To find a crystal with a substitution energy of 2.93 eV, within 0.20 eV, among 14 zinc-doped crystals, the candidates are calculated successively with PBEsol in VASP.

The table below lists the distance to the site's neighbours of each candidate, taken from earlier calculations.

| candidate | crystal structure | defect | mean distance to neighbours (Å) |
|---|---|---|---|
| Nb6AlGa | Pm-3 | Zn-doped, cell of 32 atoms | 2.8746 |
| Li2AlGaO4 | C2/m | Zn-doped, cell of 32 atoms | 2.0369 |
| HgCdTe2 | P3m1 | Zn-doped, cell of 36 atoms | 2.6601 |
| Ga2O3 | R-3c | Zn-doped, cell of 40 atoms | 2.0675 |
| AlN | wurtzite | Zn-doped, cell of 48 atoms | 2.0051 |
| CuInS2 | P6_3/mmc | Zn-doped, cell of 32 atoms | 2.5172 |
| Cr2AlC | P6_3/mmc | Zn-doped, cell of 32 atoms | 2.7283 |
| LiTiO2 | R-3m | Zn-doped, cell of 28 atoms | 2.0952 |
| Al2CoNi | P4/mmm | Zn-doped, cell of 32 atoms | 2.5292 |
| In2O3 | R-3c | Zn-doped, cell of 30 atoms | 2.1212 |
| Al2SiO5 | P-1 | Zn-doped, cell of 32 atoms | 2.0312 |
| TiAl4Cu | I4/mmm | Zn-doped, cell of 24 atoms | 2.6825 |
| Ga6Sb5As | Pmm2 | Zn-doped, cell of 24 atoms | 2.5892 |
| AlB2 | P6/mmm | Zn-doped, cell of 54 atoms | 2.3984 |

For zinc-doped crystals, earlier results suggest that a larger distance to the site's neighbours usually accompanies a lower substitution energy, and the candidates are chosen with this in mind.

The first calculation, for Zn-doped In2O3, gives a substitution energy of 2.52 eV. This result is too low, so a crystal with a smaller distance to the site's neighbours is taken next: Zn-doped Ga2O3, with a distance to the site's neighbours of 2.0675 Å. It gives 3.05 eV. This identifies the crystal sought, and the search concludes after two runs.